Using SevenNet-l3i5 in SevenNet 0.13.0, runs at several settings of the biaxial strain in the (010) plane are made until the volume per atom of YNbO4 (P2/c) lies within 0.03 Å³ of 12.87 Å³. The available settings are limited to -2, -1, 0, +1 and +2 %.

At +2 %, the first run yields 12.92 Å³. So far the value is too high. The next setting, +1 %, is chosen on the side indicated by the fact that stretching a crystal usually gives it more volume, and it gives 12.79 Å³. Between the adjacent settings +1 % and +2 % the result crosses 12.87 Å³, but neither run is within the tolerance. Of the two, +2 % comes closest with 12.92 Å³. Interpolating linearly, the target would be reached near +1.6 %.